The goal is to find, among 13 crystals that contain selenium, one with a density of 5.95 g/cm³ to within 0.10 g/cm³. We compute the density candidate by candidate, using rev-vdW-DF2 in VASP. Already known for each candidate is its mean atomic mass, shown below.

| candidate | mean atomic mass (u) |
|---|---|
| Ge2Sb2Se2S3 (P3m1) | 71.4 |
| Ga2InTeSe2 (Cm) | 90.0 |
| NbPt3Se7S (P3m1) | 105.3 |
| ZrSeS (P3m1) | 67.4 |
| MoSnSe4 (P2/m) | 88.4 |
| WMo3Te7Se (P3m1) | 120.3 |
| Mo4Te3Se3SO (Pm) | 87.6 |
| Hf2TiSe6 (P-3m1) | 97.6 |
| ZrPt2Te3Se3 (Cm) | 122.3 |
| GaIn3Se4 (Pm) | 91.3 |
| Hf2Si2SeS (P4mm) | 87.4 |
| Ni2SeS (P4mm) | 57.1 |
| Ge3SnSe4 (Pm) | 81.6 |

Going by earlier results for crystals that contain selenium, those whose mean atomic mass is higher mostly have a density that is higher. That steers the next pick.

1. We start with Ga2InTeSe2, whose density comes out as 5.24 g/cm³.
2. This undershoots. The search turns to Hf2TiSe6, whose mean atomic mass is higher at 97.6 u. The result is 6.84 g/cm³.
3. A straight line through the last two results puts the target at a mean atomic mass of about 93.4 u. Of the candidates left, GaIn3Se4 is nearest, at 91.3 u, and gives 5.31 g/cm³.

So this is where the search ends up after three runs. From the results so far and the rule we used to steer it, the crystal we want should have a mean atomic mass between 91.3 u and 97.6 u, with 5.95 g/cm³ as the goal. None of the candidates we haven't tried yet falls inside that range. The closest result was for GaIn3Se4, at 5.31 g/cm³.